Finding a crystal with a set change in volume per atom among point defects in crystals that contain molybdenum

The goal is a change in volume per atom of 0.481 %, to within 0.100 %, among 10 point defects in crystals that contain molybdenum. Candidates are calculated one after another with rev-vdW-DF2 in VASP. For every candidate, the distance to the site's neighbours is already available from previous calculations and is listed below.

```json
[
  {"candidate": "WMoSe4", "crystal structure": "P-6m2", "defect": "As-doped, cell of 24 atoms", "mean distance to neighbours (Å)": 2.5381},
  {"candidate": "Mo4Se7S", "crystal structure": "R3m", "defect": "N-doped, cell of 24 atoms", "mean distance to neighbours (Å)": 1.9969},
  {"candidate": "HfMoTeSe3", "crystal structure": "P3m1", "defect": "V-doped, cell of 24 atoms", "mean distance to neighbours (Å)": 2.5337},
  {"candidate": "NbMoTeSe3", "crystal structure": "P3m1", "defect": "Cl-doped, cell of 24 atoms", "mean distance to neighbours (Å)": 2.5166},
  {"candidate": "Mo2Te3S", "crystal structure": "P-3m1", "defect": "In-doped, cell of 36 atoms", "mean distance to neighbours (Å)": 2.9319},
  {"candidate": "W3MoTe8", "crystal structure": "P-6m2", "defect": "Sb-doped, cell of 36 atoms", "mean distance to neighbours (Å)": 2.9596},
  {"candidate": "WMoTe3S", "crystal structure": "P3m1", "defect": "Cl-doped, +2.4% biaxial strain in the (0001) plane, cell of 24 atoms", "mean distance to neighbours (Å)": 2.5829},
  {"candidate": "MoSeS", "crystal structure": "P-3m1", "defect": "Sb-doped, cell of 36 atoms", "mean distance to neighbours (Å)": 2.7721},
  {"candidate": "NbMoSe2S2", "crystal structure": "P-6m2", "defect": "W-doped, cell of 24 atoms", "mean distance to neighbours (Å)": 2.5422},
  {"candidate": "MoPI", "crystal structure": "P6_3mc", "defect": "Se-doped, cell of 24 atoms", "mean distance to neighbours (Å)": 2.5556}
]
```

The distance to the site's neighbours serves as a guide here, since earlier results for point defects in crystals that contain molybdenum show that a larger distance to the site's neighbours mostly comes with a larger change in volume per atom.

The first candidate is As-doped WMoSe4, with a change in volume per atom of −0.885 %. The value falls short of the target, so the next candidate has a larger distance to the site's neighbours. Sb-doped MoSeS, at 2.7721 Å, gives 1.262 %. From the last two results, a linear estimate puts the target near a distance to the site's neighbours of 2.6870 Å. The next candidate is therefore Cl-doped WMoTe3S, with 2.5829 Å. It gives 0.432 %. That is the crystal sought. Search complete after three runs.